### Finding the biaxial strain in the (10-10) plane that gives TeO3 (R-3c) its wanted mean nearest-neighbour distance

For TeO3 (R-3c), we search for the biaxial strain in the (10-10) plane that brings the mean nearest-neighbour distance to 1.934 Å, within 0.001 Å. Each run uses PET-MAD-S 1.6 in UPET 0.3.1. The available runs use -1.6, -0.8, 0, +0.8 and +1.6 %, and nothing lies in between.

Starting at 0 %, we find 1.932 Å. The current result is too low. Since stretching a crystal usually moves its atoms apart, the next run moves to +1.6 %, which gives 1.937 Å. A linear estimate from the last two runs puts the target near +0.64 %. We run the nearest available setting, +0.8 %, and obtain 1.934 Å. This meets the target of 1.934 Å within the tolerance, after three runs in total.

The next table sums up the runs in the order in which the text describes them.

| strain (%) | mean nearest-neighbour distance (Å) |
|---|---|
| 0 | 1.932 |
| 1.6 | 1.937 |
| 0.8 | 1.934 |